## ZrHfTi2O8 (C222): finding the strain along [010] under uniaxial stress that gives a chosen uniaxial stress

This section determines the strain along [010] under uniaxial stress at which ZrHfTi2O8 (C222) attains a uniaxial stress of -3.221 GPa, with a tolerance of 0.400 GPa. All runs use r2SCAN in VASP 6.6.1. The settings open to calculation are -3, -1.5, +1.5 and +3 %.

At -1.5 %, the calculation yields -2.066 GPa.

The value so far is too high. It is known that more stretching needs more tensile stress. The next setting is therefore -3 %, on the side this points to. It gives -4.223 GPa. The search ends without a setting that meets the tolerance. The target of -3.221 GPa is bracketed by the results for -3 % and -1.5 %, which are neighbours. Of these, -3 % comes closest, with -4.223 GPa. Between the two results, a straight line meets the target near -2.3 %.